## Tuning the mean nearest-neighbour distance of Al2SeS (P-6m2) by pressure

The target is a mean nearest-neighbour distance of 2.374 Å for Al2SeS (P-6m2), to within 0.002 Å. The setting varied is pressure, and each run uses PBE+D3(BJ) in VASP 6.6.1. The data cover the settings 0, 1, 2 and 4 GPa and no others.

The first run, at 0 GPa, gives 2.382 Å. So far the result is too high, and pressure usually brings the atoms closer together. The search therefore moves to 1 GPa, which gives 2.373 Å. With that, the result lies within the tolerance, and the search stops after two runs.